The question was at which biaxial strain in the (11-20) plane SiSbAsO7 (P6_3) would have a minimum direct gap of 2.10 eV, to within 0.02 eV. Calculations with PBE in CP2K 2026.2 were used to answer it. For this question, the available settings were 0, +0.8, +1.6 and +2.4 %, and each run used one of these values.

A first run was made at 0 %. It gave 2.15 eV. With the first result too high at the outermost setting, only one direction was left to search. I then ran +1.6 %, and it gave 1.98 eV. From a straight line through the two most recent runs, the target lay at about +0.47 %. The next run was made at +0.8 %, the nearest available setting, and gave 2.07 eV. No setting met the tolerance. Neighbouring settings 0 % and +0.8 % gave results on either side of 2.10 eV, yet both were too far from it. Of the two, +0.8 % came closest with 2.07 eV. Interpolating linearly between them gave an estimate of about +0.50 %.